Here the goal is a minimum direct gap of 3.276 eV, to within 0.100 eV, and the candidates are 10 crystals of space group P-6m2. Using PBEsol in VASP, we calculate them one at a time.

The formation energy of every candidate is known from previous calculations. Here they are:

```
candidate  formation energy (eV/atom)
SrPt2PbO6                      -1.124
Y2AlGaO6                       -3.098
AlGaIn2S6                      -0.637
Na2Be3S4                       -0.937
SrLa3As3S                      -1.361
BaCaO2                         -2.653
BaLa3As3S                      -1.373
SrCaO2                         -2.822
CuAgBi2O4                      -0.822
CaLa3As3S                      -1.312
```

Past results for crystals of space group P-6m2 point the way, since a higher formation energy in these crystals has mostly come with a smaller minimum direct gap. The search begins with CuAgBi2O4, giving 1.241 eV. The result is below the target, so we turn to a crystal with a lower formation energy, namely BaCaO2 (-2.653 eV/atom), which gives 2.792 eV. Since the value falls short, we look for a lower formation energy and choose Y2AlGaO6, with -3.098 eV/atom. Its result is 3.274 eV. That matches the target of 3.276 eV, so this crystal is the one the search was after.